The task is to find which of 11 crystals that contain lanthanum has a density of states near the Fermi level of 0.42 states/eV per atom, within 0.03 states/eV per atom. For this, the density of states near the Fermi level of one candidate after another is calculated with PBEsol, using CP2K. A different method, PBE, had been used to relax the crystal structures before these calculations were made. Before the search is started, the mean atomic mass is known for every candidate, as shown below.

| candidate | structure | mean atomic mass (u) |
|---|---|---|
| La2VNiO6 | P4/mmm | 48.3 |
| La2ScTiO6 | P4/mmm | 46.7 |
| LaRu2As2 | I4/mmm | 98.2 |
| La2CuRuSb4 | P-4m2 | 116.2 |
| La3MnBr3 | Pm-3m | 101.6 |
| La2TiMnO6 | P4/mmm | 47.7 |
| LaCrGe3 | P6_3/mmc | 81.8 |
| LaY | NiAs type | 113.9 |
| La2AlFeSe6 | P4/mmm | 83.4 |
| LaRu2Si2 | I4/mmm | 79.4 |
| La2MnAlO6 | R-3 | 45.6 |

Earlier results for crystals that contain lanthanum show that those with a higher mean atomic mass mostly have a higher density of states near the Fermi level. This is used to guide the choice of the next candidate.

The calculation is first made for La2VNiO6, giving 0.34 states/eV per atom. The value is too low. The next candidate is therefore LaRu2Si2, whose mean atomic mass of 79.4 u is higher, and 0.44 states/eV per atom is found for it. Since the result is close enough to the target, 0.42 states/eV per atom, this crystal is taken as the answer.